# Finding the strain along [001] under uniaxial stress that gives BiClO (P4/nmm) a chosen uniaxial stress

For BiClO (P4/nmm), the task is to find the strain along [001] under uniaxial stress at which the uniaxial stress equals -0.635 GPa to within 0.090 GPa. The runs below are r2SCAN+D4 calculations done in VASP 6.6.1. Keep in mind that the settings are fixed in advance. Only -2, -1, +1 and +2 % can be used.

As a starting point, we take -1 %. The result is -0.419 GPa. We know that more stretching needs more tensile stress. With the current value too high, this points to -2 % as the next setting, which gives -0.889 GPa. Since -2 % and -1 % are neighbours and their results bracket -0.635 GPa without either being close enough, no setting satisfies the tolerance. We report -1 % as the closest, with -0.419 GPa, and note that linear interpolation gives about -1.5 % for the target.